Target: a mean nearest-neighbour distance of 2.4950 Å (tolerance 0.0009 Å) for KSc3VP4 (P-43m), to be reached by adjusting the biaxial strain in the (001) plane. Method PBEsol, code SIESTA. Runs are possible at -2.4, -1.2, 0, +1.2 and +2.4 % only.

The first run, at +1.2 %, gives 2.4908 Å.

Stretching a crystal usually moves its atoms apart. With the value too low, +2.4 % is the next setting, and it yields 2.4956 Å. That meets the target of 2.4950 Å. Search complete.